Problem: find the pressure for which the lattice parameter a of CoNi3SiGe (P3m1) is 3.9030 Å, within 0.0020 Å. Method: calculations with MACE-MPA-0, carried out in MACE 0.3.16. Runs are possible at 0, 3, 6 and 9 GPa and at no other setting.

The first run, at 3 GPa, gives 3.9179 Å. The value so far is too high. Since pressure usually shortens the lattice parameters, the next setting to try is 9 GPa, which gives 3.8869 Å.

From a straight line through the two latest points, the target should be near 5.9 GPa. At 6 GPa, the nearest possible setting, we get 3.9018 Å. This meets the target of 3.9030 Å within the tolerance, and the search ends.

The table below lists every run described above, in the order in which it was made.

```
pressure (GPa)   a (Å)
3               3.9179
9               3.8869
6               3.9018
```